The study searches 14 crystals that contain indium for one with a Young's modulus of 203.20 GPa, within 7.00 GPa. We compute the Young's modulus for one candidate after another, using MACE-MPA-0 in MACE 0.3.16. Each candidate already has a calculated volume per atom, shown in the table.

| candidate | structure | volume per atom (Å³) |
|---|---|---|
| InCuAgAu | Pmm2 | 17.7 |
| In2CoNi | P4/mmm | 15.4 |
| Hf2InTlO6 | Amm2 | 20.6 |
| Ti4In2CN | P-3m1 | 14.9 |
| YAl2InO6 | P-3m1 | 11.7 |
| MgInAu2Sn | P-6m2 | 23.4 |
| In2SbP | R3m | 31.2 |
| In2CS | R3m | 21.3 |
| In5Sb2As3 | I-4m2 | 32.2 |
| Ti4In2CO | P-3m1 | 14.9 |
| AlIn3O6 | R32 | 12.0 |
| Ga6In2SbAsP6 | Cm | 23.7 |
| InBAsN | P3m1 | 15.6 |
| YSc2InN4 | P2/m | 12.6 |

Earlier results for crystals that contain indium show that those with a larger volume per atom mostly have a lower Young's modulus. This guides the choice of candidates.

Our first calculation, on MgInAu2Sn, returns 44.49 GPa. The value falls short, so we move to YAl2InO6, with a smaller volume per atom of 11.7 Å³. It returns 215.84 GPa. From a linear estimate, the target lies at a volume per atom of about 12.6 Å³. Among the candidates left, YSc2InN4 is closest with 12.6 Å³, giving 295.35 GPa. The result for YSc2InN4 moves away from the target, against the rule of thumb, so the volume per atom is not all that counts. The search goes on. Since the value lies above the target, we choose a larger volume per atom and calculate Hf2InTlO6 (20.6 Å³), which gives 57.78 GPa. A linear estimate from the last two results suggests a volume per atom of about 15.7 Å³. Among those left, InBAsN is closest with 15.6 Å³. Its result is 70.37 GPa. Too low. The next candidate, Ti4In2CN, has a smaller volume per atom (14.9 Å³) and yields 205.48 GPa. This crystal meets 203.20 GPa, and the search concludes.